Search over pressure for a wanted volume per atom of Cu4SiCO6 (C2)

The question was which pressure gave Cu4SiCO6 (C2) a volume per atom of 12.65 Å³, within 0.10 Å³. It was answered with calculations using PBE in GPAW. Calculations could be carried out only at 0, 2, 4 and 8 GPa.

Starting at 0 GPa, the calculated value was 14.81 Å³. The run left the value too high. As pressure lowers the volume per atom, the setting was moved to 4 GPa, and the result was 13.65 Å³. From the last two runs, a linear estimate placed the target near 7.4 GPa. The nearest available setting, 8 GPa, gave 12.71 Å³. The tolerance was met at this point, and the search ended.